Memo: share of Cd replaced by Zn needed to reach a target shear modulus for CdO (rock salt)

The task is to locate the share of Cd replaced by Zn at which CdO (rock salt) reaches a shear modulus of 58.9 GPa, with a tolerance of 1.0 GPa. Calculations were done with PBEsol in the unnamed plane-wave code. Runs are available only at 0, 25, 50, 75 and 100 %.

The first run, at 0 %, gives 48.7 GPa. Run one was made at the end of the range and returned too low a value. That leaves settings on one side only. 25 % comes next and gives 51.1 GPa.

The trend is right but the step was too small, so 75 % was tried next, giving 59.5 GPa. Since this is within tolerance, the search ends after three runs. For reference, interpolation gives about 71.4 % as the setting for exactly 58.9 GPa.